Worked exercise: screening crystals that contain zinc for a given transverse speed of sound

We searched among 12 crystals that contain zinc for one with a transverse speed of sound of 1.661 km/s, within 0.050 km/s, calculating the transverse speed of sound of one candidate at a time with PBE in VASP 6.6.1.

The table below lists the volume per atom of each candidate, taken from earlier calculations.

| candidate | structure | volume per atom (Å³) |
|---|---|---|
| HfZn2 | cubic Laves | 16.524 |
| MgZnSe2 | Pmc2_1 | 25.288 |
| BaZnPF | P4/nmm | 20.701 |
| Zn2CdSe3 | P3m1 | 25.637 |
| Zn2TeS | R3m | 24.735 |
| ZnCd3Te2Se2 | P3m1 | 31.318 |
| Mg4ZnSe5 | I4/m | 20.587 |
| ZnIn4HgS8 | F-43m | 23.157 |
| ZnO | P6_3mc | 12.399 |
| MgZnCd2Se2S2 | Fmm2 | 25.523 |
| MgZn2N2 | P-3m1 | 11.268 |
| ZnCd2HgSe4 | P3m1 | 28.491 |

Earlier data on crystals that contain zinc showed a larger volume per atom mostly paired with a lower transverse speed of sound. The next candidate was chosen with this in mind. Starting with MgZn2N2, we found a transverse speed of sound of 3.198 km/s. Being too high, the result led to the choice of ZnCd2HgSe4, a crystal with a larger volume per atom of 28.491 Å³, which yielded 1.627 km/s. The result was within the tolerance of the target, which identified this crystal as the one sought.